### Screening crystals of three elements by density

Target: density of 5.63 g/cm³ ± 0.30 g/cm³ among 10 crystals of three elements. Candidates are calculated one by one with PET-OMAD-S in UPET 0.3.1.

Known mean atomic mass of each candidate:

| candidate | structure | mean atomic mass (u) |
|---|---|---|
| TiInCu2 | Heusler | 72 |
| YAl5N6 | P-3m1 | 26 |
| MoSiAs | P4/nmm | 66 |
| Sn2Se6C | C222 | 80 |
| ZrHf7Si8 | Pmmm | 98 |
| HfTiC2 | R-3m | 63 |
| AlGa4N5 | I-4m2 | 38 |
| HfTa3Si4 | Pmm2 | 104 |
| AgAu2Sn | Cmcm | 155 |
| Li6BrF5 | P2/m | 18 |

For crystals of three elements, earlier results link mean atomic mass and density: where the mean atomic mass is higher, the density is mostly higher as well. This sets the order of the search.

The first candidate is HfTiC2. Its density comes out as 9.37 g/cm³. To bring the value down, YAl5N6 is chosen for its lower mean atomic mass (26 u). Result: 4.60 g/cm³. A linear estimate puts the target at a mean atomic mass of about 34 u. AlGa4N5 comes nearest with 38 u and yields 5.57 g/cm³. That is within the tolerance around the target of 5.63 g/cm³, so this crystal is the answer. The search took three runs.